Controlling the volume per atom of Nb (bcc) by pressure

The question is at which pressure the volume per atom of Nb (bcc) reaches 17.037 Å³, within 0.060 Å³. Calculations with SevenNet-0 in SevenNet answer it. Calculations are available only at 0, 5, 10 and 15 GPa, so the answer must be chosen from these settings.

The first run, at 0 GPa, gives 18.291 Å³.

It is known that pressure lowers the volume per atom. The present value is too high, so the search moves to 5 GPa and obtains 17.804 Å³.

A straight line through the last two runs reaches the target near 12.9 GPa. The nearest available setting, 15 GPa, gives 16.997 Å³.

The target of 17.037 Å³ is thereby reached within the tolerance, after three runs in total.